**Finding the biaxial strain in the (001) plane that gives LaSF (P4/nmm) a set basal-plane lattice thermal conductivity at 300 K**

For LaSF (P4/nmm), we search for the biaxial strain in the (001) plane that brings the basal-plane lattice thermal conductivity at 300 K to 6.3 W/(m K). A result within 0.2 W/(m K) counts as a match. The method is PET-MAD-S 1.6, and the program is UPET. Only the following settings are possible for the runs: -1.5, 0, +1.5 and +3 %.

We begin with a run at 0 %. It gives 5.1 W/(m K). The result is too low. One run is not enough to show the direction. So we also run at +3 %, which gives 3.1 W/(m K). The last two runs give a linear estimate of about -1.8 %. The nearest available setting is -1.5 %. It gives 6.2 W/(m K). This result is within the tolerance. The search took three runs in total.